# Finding a crystal with a given minimum optical phonon frequency among crystals of space group Imm2

The search covers 13 crystals of space group Imm2, with the goal of a minimum optical phonon frequency of 72 cm⁻¹ within 5 cm⁻¹. One candidate at a time is calculated with PBEsol, run in the unnamed code.

The bulk modulus of each candidate is already known from earlier calculations and is listed in the table below.

\begin{tabular}{lr}
\hline
candidate & bulk modulus (GPa) \\
\hline
YSc2In2N5 & 187.4 \\
ZnCdHgS3 & 66.1 \\
Ga3As2P & 74.2 \\
ZrNb2CN2 & 294.6 \\
Mg2Zn2CdSe5 & 54.6 \\
HfTaWC3 & 327.1 \\
Ga2InSbAs2 & 57.3 \\
Ti2VMoN2 & 212.8 \\
Zn4BeTe2Se3 & 60.7 \\
TiTaVC3 & 308.5 \\
Sr2Ca2As2O & 52.8 \\
Be4CdSe4S & 75.5 \\
Ga2InN3 & 167.8 \\
\hline
\end{tabular}

Previous work on crystals of space group Imm2 indicates that a higher bulk modulus usually accompanies a higher minimum optical phonon frequency. This relation helps decide which candidate to try next. We begin with Ga2InN3, for which the calculation gives 125 cm⁻¹. To bring the value down toward the target, we move to a lower bulk modulus with Sr2Ca2As2O, whose bulk modulus is 52.8 GPa. Its result is 69 cm⁻¹. Its result matches the target of 72 cm⁻¹ within the tolerance, so the search stops after two runs with this crystal.